### Finding the right biaxial strain in the (0001) plane for a chosen strain normal to the plane in Mg2ScSe3F (P-6m2)

We want the biaxial strain in the (0001) plane at which Mg2ScSe3F (P-6m2) has a strain normal to the plane of -1.41 %, to within 0.20 %, and we find it with PBEsol calculations in VASP 6.6.1. Runs are possible at -3, -1.5, +1.5 and +3 %, and at no other settings.

At +3 %, the first calculation comes out at -1.79 %. With the current value too low, we can use a simple physical fact. A crystal that is stretched in a plane usually gets thinner across it. Following this, the search moves to -1.5 % and obtains 0.91 %.

With the target caught between -1.5 % and +3 %, +1.5 % is the natural next step. It gives -0.90 %. The target of -1.41 % turns out to lie in a gap between two neighbouring settings, +1.5 % and +3 %. Neither result is within the tolerance, so no setting qualifies. The closer one is +3 %, with -1.79 %, and a straight-line estimate between them places the target at about +2.4 %.

The table below lists every run described above, in the order in which they were made.

```
strain (%)  normal strain (%)
3                       -1.79
-1.5                     0.91
1.5                     -0.90
```